**Finding the right biaxial strain in the (001) plane for a chosen mean nearest-neighbour distance in Zr2HfTiO8 (Cmmm)**

Calculations with PBE, run in CP2K, are used to find the biaxial strain in the (001) plane that brings the mean nearest-neighbour distance of Zr2HfTiO8 (Cmmm) to 2.0039 Å, allowing 0.0020 Å either way. Any answer has to come from a short list, since runs are available at -3, -2, -1 and 0 % and nowhere in between.

Starting at 0 %, we obtain 2.0358 Å.

Because stretching a crystal usually moves its atoms apart, a value that is too high points towards −1 %. Running that setting yields 2.0265 Å.

On a straight line through the last two points, the target falls at about −3.4 %. The closest setting we can use is −3 %, and it yields 2.0038 Å.

Close enough to the target of 2.0039 Å, that result ends the search.